### Search among crystals that contain bismuth for a given band gap

Which of 11 crystals that contain bismuth has a band gap of 3.05 eV, within 0.02 eV? Candidates are calculated one at a time with PBE+D3(BJ) in GPAW 26.7.0.

The table lists the formation energy for each candidate, taken from earlier calculations.

```
candidate	structure	formation energy (eV/atom)
Mg2BiTe2	P6_3/mmc	-0.27
TaBiF8	Cmmm	-2.73
Bi4TeS5	C2/m	-0.39
VBi2SbI2	P-6m2	0.09
InBi2SbTe6	Pm	-0.20
BiSe2	C2/m	-0.31
TaBiTe4	Pmn2_1	-0.16
Bi4Sb4Te3Se3S6	Pm	-0.29
TaBiSe4	P-6m2	-0.33
Cu2BiSbTe4	P2_1/m	-0.04
Bi5SbTe9	Cm	-0.21
```

Among crystals that contain bismuth, earlier results show that a higher formation energy mostly goes with a smaller band gap. This guides the choice of candidates. TaBiSe4 comes first and gives 0.00 eV. The result lies below the target, so the search moves to a lower formation energy. TaBiF8, at -2.73 eV/atom, gives 3.05 eV. This crystal is the one sought, and the search ends.